At which biaxial strain in the (0001) plane does GdAgGe (P-62m) reach a volume per atom of 20.699 Å³, within 0.030 Å³? We answer that by running PBEsol calculations in VASP 6.6.1. The runs are limited to -0.8, 0, +0.8 and +1.6 %, with nothing in between.

At 0 %, the result is 20.334 Å³.

The value so far is too low, and we know that stretching a crystal usually gives it more volume. That points us to +1.6 %, which gives 20.683 Å³. That's within the tolerance of the target, so we can stop here.